Which of 12 crystals of space group C2/m has an effective hole mass of 0.370 mₑ, within 0.050 mₑ? The effective hole mass is calculated for one candidate at a time with LDA in SIESTA 5.4.2. A separate relaxation with PBE supplied the crystal structures.

The band gap of each candidate has been calculated before. The table that follows reports these results.

```
candidate,band gap (eV)
Sc3Ga2N5,0.741
Sc3Al2N5,0.388
Sc3In2N5,1.097
LiNbO3,3.515
CsRbSc2Se4,1.303
Li2TaNbO6,3.590
Zn2CdSnO4,0.929
Sc3InN4,0.880
Ca4AsPI2,1.613
Si6GeSnO16,2.910
CsLi2AuS2,2.441
Al4SiO8,4.382
```

Earlier work on crystals of space group C2/m shows a common tendency. Those with the larger band gap mostly also have the larger effective hole mass. The next candidate is chosen with this in mind. We begin with CsLi2AuS2, which gives 1.529 mₑ. The result exceeds the target. We therefore turn to CsRbSc2Se4, whose band gap of 1.303 eV is smaller. Its value is 0.377 mₑ. The result falls within the tolerance around the target. This crystal is therefore the one looked for, found after two runs.